# The lattice parameter c of WMoP2I2 (Pmc2_1) as a function of pressure

At what pressure does the lattice parameter c of WMoP2I2 (Pmc2_1) reach 6.142 Å within 0.004 Å? Runs with rev-vdW-DF2 in VASP settle this. Calculations are available only at 0, 1, 2 and 4 GPa, so the answer must be chosen from these settings.

The search begins at 0 GPa with a value of 6.155 Å. The value so far is too high. Since pressure usually shortens the lattice parameters, the next run uses 2 GPa, which gives 6.114 Å. A straight line through the two latest results gives about 0.6 GPa for the target. The nearest available setting, 1 GPa, yields 6.133 Å. No available setting meets the target. The results for 0 GPa and 1 GPa, which are neighbouring settings, bracket 6.142 Å, but neither lies within the tolerance. The closer is 1 GPa, with 6.133 Å, and a straight line between the two results reaches 6.142 Å at about 0.6 GPa.